Finding a target minimum direct gap among crystals of space group Pbam

Calculations in VASP with PBE give the minimum direct gap of one candidate at a time. The search covers 10 crystals of space group Pbam. The target is 1.42 eV, within 0.10 eV.

From earlier calculations, we already have the formation energy for each candidate:

| candidate | formation energy (eV/atom) |
|---|---|
| Ca2GeO4 | −2.454 |
| Ca2PbO4 | −2.158 |
| Nb2Pd3Te8 | −0.423 |
| TiCd2O4 | −1.864 |
| Nb2O5 | −2.672 |
| Ca2SnO4 | −2.494 |
| Sr2HfO4 | −3.170 |
| Nb2Pd3S8 | −0.717 |
| Ca2HfO4 | −3.284 |
| Ta2S5 | −0.665 |

Earlier results for crystals of space group Pbam show a trend. Those with a higher formation energy mostly have a smaller minimum direct gap. This guides the choice. The search begins with Nb2O5. It gives 2.55 eV. Above target, so the search turns to a higher formation energy. TiCd2O4 has −1.864 eV/atom and gives 1.45 eV. This is within the tolerance. It is the crystal we were looking for.